Question: at what biaxial strain in the (10-10) plane does the mean nearest-neighbour distance of Al2GaIn3N6 (P3m1) reach 2.002 Å, within 0.001 Å? I answered this with PBEsol calculations in VASP 6.6.1. Only 0, +0.5, +1 and +1.5 % can be run, and nothing in between.

A first run at 0 % yields 1.989 Å. The value so far is too low. Since stretching a crystal usually moves its atoms apart, the next setting to try is +0.5 %, which gives 1.993 Å. Fitting a line through the last two results puts the target near +1.62 %. I ran the nearest setting, +1.5 %: 2.002 Å. The target was 2.002 Å, and this result is within the tolerance, which ends the search.